A search of crystals of four elements for a given volume per atom

The search covers 15 crystals of four elements for a volume per atom of 20.3 Å³ ± 0.8 Å³. Each candidate is calculated separately with SevenNet-0 in SevenNet.

Known mean atomic mass for all candidates is listed below.

```json
[
  {"candidate": "LiZn5O3F5", "structure": "R3m", "mean atomic mass (u)": 34.1},
  {"candidate": "Al2Ga3InP6", "structure": "P3m1", "mean atomic mass (u)": 47.0},
  {"candidate": "BeFeCoSi", "structure": "F-43m", "mean atomic mass (u)": 38.0},
  {"candidate": "In6Sb2AsP3", "structure": "P31m", "mean atomic mass (u)": 91.7},
  {"candidate": "ZrHfS3O", "structure": "Amm2", "mean atomic mass (u)": 63.6},
  {"candidate": "GaIn2SbAs2", "structure": "Imm2", "mean atomic mass (u)": 95.2},
  {"candidate": "Al4Ni2IrRu", "structure": "R-3m", "mean atomic mass (u)": 64.8},
  {"candidate": "MnCo3Ni2Pt2", "structure": "C2/m", "mean atomic mass (u)": 92.4},
  {"candidate": "YGa2InO6", "structure": "R3", "mean atomic mass (u)": 43.9},
  {"candidate": "BaLaMn2Sb4", "structure": "I4mm", "mean atomic mass (u)": 109.1},
  {"candidate": "TiRuBi2O6", "structure": "P4/mmm", "mean atomic mass (u)": 66.3},
  {"candidate": "ZrTiSi2O8", "structure": "I-4m2", "mean atomic mass (u)": 26.9},
  {"candidate": "NaLaTi2O6", "structure": "I-42m", "mean atomic mass (u)": 35.4},
  {"candidate": "Sr4GeSnO8", "structure": "C2/m", "mean atomic mass (u)": 47.8},
  {"candidate": "GaIn4Sb3As2", "structure": "I-4m2", "mean atomic mass (u)": 104.4}
]
```

Earlier results for crystals of four elements show that those with a higher mean atomic mass mostly have a larger volume per atom. This guides the choice of the next candidate.

First run: GaIn2SbAs2, giving 29.7 Å³. To bring the value down, ZrHfS3O (mean atomic mass 63.6 u, so lower) is tried: 19.8 Å³. With this result inside the tolerance, this crystal is the answer. The search ends.